Which of these 12 crystals of two elements has a mean nearest-neighbour distance of 2.70 Å, within 0.03 Å? We calculate the mean nearest-neighbour distance one candidate at a time with SevenNet-l3i5+D3(BJ) in SevenNet.

Below is the mean atomic mass for every candidate, known before the search starts.

```
candidate          mean atomic mass (u)
BeSe (P-3m1)                         44
In2O3 (R-3)                          56
Sb2Se5 (C2/m)                        91
CrI2 (P2_1)                         102
Sb2Se3 (Pnma)                        96
Sn3N4 (Fd-3m)                        59
CaF2 (fluorite)                      26
YI3 (R-3)                           117
CdO (zinc blende)                    64
CdS (zinc blende)                    72
K2S3 (Cmc2_1)                        35
SiO2 (P6_422)                        20
```

Among crystals of two elements, a higher mean atomic mass has mostly gone with a larger mean nearest-neighbour distance in earlier results, so that is our guide here.

1. First up is CaF2, with a mean nearest-neighbour distance of 2.37 Å.
2. To bring the value up to the target, we chose a crystal with a higher mean atomic mass, namely Sn3N4 at 59 u. The result is 2.13 Å.
3. The result for Sn3N4 moved away from the target, against the rule of thumb, so the mean atomic mass is not all that matters. We carry on with the search. To bring the value up to the target, we chose a crystal with a higher mean atomic mass, namely CrI2 at 102 u. The result is 2.78 Å.
4. Going by a linear estimate from the last two results, the target lies at a mean atomic mass of about 97 u. The best match left is Sb2Se3 at 96 u, giving 2.70 Å.

This is the one we were looking for, found after four runs.